The question is which pressure gives ZnSnB4 (Pmmm) a density of 5.905 g/cm³, within 0.030 g/cm³. Runs at several settings with optB88-vdW in VASP answer it. For reference, the available settings are 0, 4, 8 and 16 GPa, and no others.

The search starts at 0 GPa, with a result of 5.728 g/cm³. It is known that pressure raises the density. With the current value too low, the next setting to try is 8 GPa, which yields 6.075 g/cm³.

A linear estimate based on the two most recent runs points to about 4.1 GPa. Running at the nearest setting, 4 GPa, gives 5.910 g/cm³. This lies within the tolerance, so the search ends after three runs.